### Finding the share of Mo replaced by W that gives Mo (bcc) a chosen lattice parameter a

The task: find the share of Mo replaced by W at which Mo (bcc) has a lattice parameter a of 3.1643 Å, give or take 0.0009 Å. Calculations with r2SCAN, run in the unnamed code, will answer it. You cannot pick any value you like here. Runs are possible at 0, 25, 50, 75 and 100 %, and at no other settings.

Our first try is at 0 %, and it gives 3.1509 Å.
With the first run at the end of the range and its value too low, the settings on one side are all that is left. The run with 25 % gives 3.1556 Å.
From the last two runs, a linear estimate puts the target at roughly 71 %. We take 75 %, the nearest available setting, and obtain 3.1640 Å.
Since this lies within the tolerance, no further runs are needed.